We have 9 crystals of space group I4/mmm that contain copper and want one with a Debye temperature of 291 K, give or take 6 K. The Debye temperature is obtained from PET-OMat-S calculations in UPET 0.3.1, for one candidate after another. For reference, the table below lists the mean nearest-neighbour distance of every candidate, taken from earlier calculations.

| candidate | mean nearest-neighbour distance (Å) |
|---|---|
| TiGa5Cu2 | 2.68 |
| Co3Cu2Pt2 | 2.54 |
| CoCu3 | 2.53 |
| CoNi2Cu2 | 2.47 |
| SrCu2S2 | 2.55 |
| Cu8Pt | 2.54 |
| Al7CuRu8 | 2.59 |
| Co2Cu | 2.45 |
| InCuAu2 | 2.88 |

In earlier results for crystals of space group I4/mmm that contain copper, candidates with a larger mean nearest-neighbour distance have mostly had a lower Debye temperature, which points the search in a useful direction.

1. Our first choice is CoNi2Cu2. Its Debye temperature is 415 K.
2. The result lies above the target. We therefore move to Al7CuRu8, with a larger mean nearest-neighbour distance of 2.59 Å, and obtain 480 K.
3. The result for Al7CuRu8 runs against the guide and away from the target, which shows that the mean nearest-neighbour distance alone does not settle the matter. The search continues. To bring the value down, we pick InCuAu2, whose mean nearest-neighbour distance of 2.88 Å is larger. This yields 125 K.
4. The value is below the target, so we turn to a crystal with a smaller mean nearest-neighbour distance. For TiGa5Cu2, at 2.68 Å, the result is 289 K.

The search is therefore over: this crystal meets the requirement.